**In search of the right pressure: the lattice parameter c of SnTe (Pnma)**

My question here is simple: what pressure brings the lattice parameter c of SnTe (Pnma) to 4.69 Å, give or take 0.01 Å? To find out, I ran rVV10 calculations in the unnamed code. Only the following settings could be computed: 0, 1, 2, 3 and 4 GPa.

The first calculation, at 0 GPa, comes out at 4.76 Å.

So far the value was too high. It is well established that pressure usually shortens the lattice parameters, so the next setting to try was 1 GPa, and it gave 4.70 Å.

This is within the tolerance, so the search is over.